**Search among crystals that contain magnesium for a target transverse speed of sound**

This search covers 13 crystals that contain magnesium. It looks for a transverse speed of sound of 1.475 km/s, within 0.070 km/s. Each run is a PET-OMAD-S calculation in UPET for a single candidate.

Earlier calculations give the volume per atom for every candidate. The table lists them.

```
candidate,structure,volume per atom (Å³)
Mg2ZnGe3S6,P2/m,17.957
LiMg,CsCl type,19.799
MgZn2TeSe2,P3m1,25.577
MgNi3C,Pm-3m,10.733
MgZnO2,P3m1,11.869
Li6MgZn,P4/mmm,17.831
Mg2TeSe,P-4m2,29.588
Ca2MgPd2,Immm,22.042
MgCd3Te4,P-4m2,34.024
Mg2Cd,Cmcm,20.882
SrMgCuSb2,P3m1,26.667
Mg4TeS3,Cm,24.905
Mg2AlAgTe4,I-42m,31.649
```

Earlier results for crystals that contain magnesium show a trend. Those with a larger volume per atom mostly have a lower transverse speed of sound. This guides the choice of candidates.

SrMgCuSb2 is calculated first. It gives 1.629 km/s. Since the value is too high, Mg2TeSe follows. Its volume per atom of 29.588 Å³ is larger. The calculation gives 1.746 km/s. With Mg2TeSe, the value moved the wrong way. So the volume per atom alone does not decide the outcome. Since the value is too high, Mg2AlAgTe4 follows. Its volume per atom of 31.649 Å³ is larger. The calculation gives 1.787 km/s. The step to Mg2AlAgTe4 went the wrong way. The volume per atom is therefore not the only factor. Since the value is too high, MgCd3Te4 follows. Its volume per atom of 34.024 Å³ is larger. The calculation gives 1.519 km/s. The tolerance is met. This crystal is the result of the search.